The goal is the isotropic strain that brings the volume per atom of Cu2ZnSnS4 (I-4) to 22.3 Å³, within 0.1 Å³. We calculate with PBE in the unnamed code. Runs exist only at the following settings: 0, +0.75, +1.5, +2.25 and +3 %.

Starting at 0 %, the calculation gives 20.4 Å³.

Because the value is too low and a stretched lattice has more volume per atom, the search chooses +1.5 % next. That run returns 21.4 Å³.

From a linear estimate through the last two points, the target lies near +2.85 %. We take +3 %, the nearest setting, and get 22.3 Å³.

That matches the target of 22.3 Å³ within the tolerance, and the search ends after three runs.

All runs mentioned above appear in the table below, from first to last.

| strain (%) | volume per atom (Å³) |
|---|---|
| 0 | 20.4 |
| 1.5 | 21.4 |
| 3 | 22.3 |